# Finding the pressure that sets the Fermi velocity of AgSn2 (P6/mmm)

Goal: find the pressure that gives AgSn2 (P6/mmm) a Fermi velocity of 10.344 ×10⁵ m/s, to within 0.020 ×10⁵ m/s. Each run is an r2SCAN calculation in VASP 6.6.1. We can only run the calculations at 0, 2, 4 and 6 GPa.

The first run, at 0 GPa, gives 9.942 ×10⁵ m/s. The first run used an end setting and gave a value that was too low. Only settings on one side remain. The next is 2 GPa, which gives 10.108 ×10⁵ m/s. A linear estimate from the last two runs points to about 4.8 GPa. We run the nearest setting, 4 GPa, and get 10.242 ×10⁵ m/s. A straight line through the last two points gives about 5.5 GPa. The nearest available setting is 6 GPa. It yields 10.356 ×10⁵ m/s. This is within the tolerance, so the search ends.